Finding the pressure that gives SrBi2O6 (P-31m) a chosen lattice parameter a

For SrBi2O6 (P-31m), we look for the pressure that gives a lattice parameter a of 5.5636 Å, to within 0.0030 Å. Each run is an r2SCAN calculation in VASP. The choice is restricted to 0, 2.5, 5 and 7.5 GPa, since these are the only settings at which a run can be made.

The first run, at 0 GPa, gives 5.5857 Å. So far the value is too high. Physics gives a clear hint here: pressure usually shortens the lattice parameters. Following that hint, we move to 2.5 GPa and obtain 5.5625 Å. That is close enough to the target of 5.5636 Å, so we stop. Interpolation between the runs places exactly 5.5636 Å at about 2.38 GPa.